Calculations with LDA in GPAW 26.7.0 determine at which number of layers the band gap of WS2 (P6_3/mmc) reaches 0.95 eV within 0.05 eV. The accessible settings are limited to 1, 2, 3 and 5 layers.

We start at 1 layer, which gives 2.00 eV. The first run, at the limit of the available settings, gave too high a value. Only the settings on one side are left, and 3 layers is tried next: 1.10 eV. Since the last step fell short, the run at 5 layers, further in the same direction, follows and gives 0.95 eV. This lies within tolerance, so the search stops after three runs.